# Adjustment of biaxial strain in the (001) plane toward a set minimum optical phonon frequency for ScInN2 (C2/m)

The minimum optical phonon frequency of ScInN2 (C2/m) was to be brought to 131 cm⁻¹, within 1 cm⁻¹, by choosing the biaxial strain in the (001) plane. Each run used PBEsol in the unnamed code. Runs were possible only at -2.25, -1.5, -0.75 and 0 %.

At -0.75 %, the first run gave 129 cm⁻¹. Since the result was too low and the direction was not yet known, a run at 0 % was added. It returned 124 cm⁻¹.

Since the last step had moved away from the target, -2.25 % was tried next, on the opposite side. It returned 136 cm⁻¹. A linear estimate from the last two runs put the target near -1.31 %. The run at -1.5 %, the closest setting available, gave 134 cm⁻¹. Results for the neighbouring settings -1.5 % and -0.75 % fell on either side of 131 cm⁻¹, both outside the tolerance, so no setting was found. Interpolating linearly gave about -1.05 %. The closest run was -0.75 %, with 129 cm⁻¹.